Runs with SevenNet-0 in SevenNet are to find the pressure at which the lattice parameter a of La2ScTiO6 (P4/mmm) is 5.65 Å, within 0.01 Å. Only 0, 1.5, 3, 4.5 and 6 GPa are available as settings.

Run 1, at 4.5 GPa, gives 5.60 Å.

Because pressure usually shortens the lattice parameters and the current value is too low, 1.5 GPa is tried next. It gives 5.63 Å.

By a linear estimate the target lies at about -0.5 GPa. Next run at 0 GPa, the nearest setting: 5.65 Å.

That meets the target of 5.65 Å within tolerance after three runs. Search complete.